The question here is which of the 8 crystals of space group R3 comes to a transverse speed of sound of 4.5 km/s, to within 0.1 km/s. Calculations are done one candidate at a time, with PET-OMat-S in UPET. The table below lists the volume per atom of each candidate, taken from earlier calculations.

| candidate | volume per atom (Å³) |
|---|---|
| ScBBi2O6 | 14.44 |
| Ru4Si3Ge | 13.61 |
| ScAlBi2O6 | 12.71 |
| ScGaBi2O6 | 13.30 |
| Fe3PdIr3 | 13.62 |
| TiMnAl2O6 | 9.92 |
| ScAl5N6 | 11.20 |
| Al2In7Ni6 | 17.26 |

Earlier results for crystals of space group R3 show that those with a larger volume per atom mostly have a lower transverse speed of sound, and this guided the choice of candidates.

ScGaBi2O6 is calculated first and gives 2.4 km/s. Too low. Moving to a smaller volume per atom, the search takes TiMnAl2O6, at 9.92 Å³, which returns 4.6 km/s. At 4.6 km/s, TiMnAl2O6 is close enough to 4.5 km/s, which concludes the search after two runs.